The aim is to locate the biaxial strain in its plane for which the band gap of Ge2SeS (single layer) comes to 1.646 eV within 0.020 eV, using HSE06 in VASP 6.6.1. The geometries used here come from an earlier relaxation with PBEsol. Only 0, +0.5, +1 and +2 % are available as settings for the runs.

Starting at +0.5 %, the calculation yields 1.561 eV. That is too low, and since a single run does not show which way to go, a second run was made at 0 %, giving 1.391 eV.

The change went the wrong way, so the next run is at +1 %, on the other side. That yields 1.603 eV. The last step went the right way but not far enough, so the next run is further on at +2 %, giving 1.694 eV. Both +1 % and +2 % were run, and the target of 1.646 eV sits between their results, but neither is close enough to count. Of the two, +1 % is closer at 1.603 eV. Drawing a straight line between the two results gives an estimate of about +1.47 %.